A target elastic constant C11 among crystals that contain zirconium

The target is an elastic constant C11 of 151.25 GPa, with a tolerance of 10.00 GPa, among 12 crystals that contain zirconium. Each candidate is calculated in turn with PET-OMat-S in UPET 0.3.1.

For each candidate, the formation energy is already known from earlier calculations:

```
candidate	structure	formation energy (eV/atom)
Zr3Co3SiGe2	P-62m	-0.7136
ZrAg	P4/nmm	-0.1377
Zr2Nb2MoC5	R-3m	-0.5578
ZrCu	CsCl type	-0.1196
Zr3Hf2N5	I4/mmm	-1.8129
ZrHfNbN3	P-3m1	-1.5372
ZrHfZn6	I4mm	-0.1843
Zr3Ti3SiGe2	P-62m	-0.7727
Zr3Hf2Ga	P-6m2	-0.1089
Zr2Hf3N5	R-3m	-1.8136
Zr2Fe4SnC	P4/mmm	0.3928
Zr2AsN	P4/mmm	-0.9128
```

Within crystals that contain zirconium, earlier results point to a lower elastic constant C11 for those with a higher formation energy, in most cases. This serves as a guide in the search. First in line is ZrAg, with an elastic constant C11 of 132.31 GPa. With the result too low, ZrHfZn6 follows, having a lower formation energy of -0.1843 eV/atom. It gives 153.26 GPa. That makes it the crystal sought, and the search stops after two runs.